This example asks at which share of Cd replaced by Hg the mean nearest-neighbour distance of CdS (wurtzite) equals 2.5697 Å, to within 0.0010 Å. We answer it by calculations in UPET with PET-OMat-S. Calculations are available only at the following settings: 0, 33.3, 50, 83.3 and 100 %.

The search begins at 100 %, where the result is 2.5978 Å.

Since the first run already sat at one end of the range of settings and its value was too high, the remaining candidates all lie on one side of it. Of these, 83.3 % comes next, and it gives 2.5875 Å.

A straight line through the last two runs reaches the target at about 54 %. The nearest available setting is 50 %, which gives 2.5773 Å.

If we draw a straight line through the last two results, it meets the target near 25 %. We run at 33.3 %, the closest setting available, and obtain 2.5745 Å.

Taking the last two runs and joining them with a straight line, we expect the target at roughly 5 %. The closest available setting, 0 %, gives 2.5703 Å.

This is within the tolerance of the target, so the search ends here.